Our question concerns SnSe (rock salt): which share of Sn replaced by Ca yields a density of 5.5 g/cm³ within 0.1 g/cm³? We proceed by running vdW-DF3-opt2 calculations in Quantum ESPRESSO 7.5. Calculations are available only at 0, 25, 50, 75 and 100 %, so the answer has to be one of these settings.

The search opens with a run at 100 %, which gives 3.9 g/cm³. Starting from the end of the range gave a value that was too low. That leaves settings on one side only. With 50 % the result is 5.0 g/cm³. A straight line through the last two runs reaches the target at about 27 %. The nearest available setting is 25 %, which gives 5.5 g/cm³. This is within the tolerance, so the search ends here.

Here, in the order they were made, are all the runs discussed above.

\begin{tabular}{lr}
\hline
share replaced (\%) & density (g/cm³) \\
\hline
100 & 3.9 \\
50 & 5.0 \\
25 & 5.5 \\
\hline
\end{tabular}